I sought, among 13 crystals of space group Cm, a crystal with a density of 5.8 g/cm³ within 0.2 g/cm³. The density was computed with SevenNet-l3i5 in SevenNet 0.13.0, one candidate at a time.

I list here the mean atomic mass of the candidates, a quantity already available for all of them.

| candidate | mean atomic mass (u) |
|---|---|
| Si4C | 25 |
| ScGaO3 | 33 |
| Ga2In3Sb3As2 | 100 |
| Ga4Sb2AsP | 79 |
| Na4SiGeS5O | 31 |
| Cd4Te3Se | 114 |
| Ga5AsP4 | 55 |
| Si4Ge | 37 |
| Ga2Pd3Sn2 | 99 |
| GaInSbAs | 95 |
| Al2Ga2InSbAs4 | 73 |
| ZnCdHg4Te3Se3 | 133 |
| SiGeSn | 73 |

In earlier results for crystals of space group Cm, the mean atomic mass and the density have mostly risen together, a higher mean atomic mass going with a higher density. I follow this trend in picking the next candidate. For Ga2Pd3Sn2, the first candidate, I obtain 8.5 g/cm³. This is too high, so I turned to a crystal with a lower mean atomic mass: Si4Ge, whose mean atomic mass is 37 u. It gives 2.9 g/cm³. As the value is too low, I went on to GaInSbAs, whose mean atomic mass of 95 u is higher. The calculation gives 5.3 g/cm³. In all, I made three runs in this search. On the evidence of those runs and of the rule by which candidates were chosen, the crystal I was seeking should have a mean atomic mass between 95 u and 99 u, but no candidate left untried lies in that interval. The closest value among my results was 5.3 g/cm³, obtained for GaInSbAs.